This entry determines the thickness of a film with (110) faces at which NaPb (P4/mmm) attains a density of states near the Fermi level of 0.617 states/eV per atom, within a tolerance of 0.020 states/eV per atom. The calculations use PBEsol and were run in GPAW 26.7.0. It should be understood that results can be obtained solely at 4.8, 7.1, 9.5 and 11.9 Å.

Starting at 4.8 Å, one obtains 0.758 states/eV per atom.

The next run uses 9.5 Å and gives 0.614 states/eV per atom. It was chosen because the first run, at a setting at one end of the range, had given a value that was too high, which left only settings on one side.

This result agrees with the target of 0.617 states/eV per atom within the tolerance, and the search ends after two runs.